Searching over the pressure for a chosen volume per atom of CdO (rock salt)

To find the pressure at which the volume per atom of CdO (rock salt) comes to 12.7 Å³ (within 0.1 Å³), I ran PBEsol calculations in VASP 6.6.1. As for the grid, it covers 0, 4, 8 and 16 GPa and nothing in between, since no other settings could be run.

First try: 0 GPa, which gives 13.0 Å³. The value so far is too high. Since pressure lowers the volume per atom, the next setting to try is 4 GPa, which gave 12.7 Å³. Close enough: the result is within tolerance, and two runs were needed in total.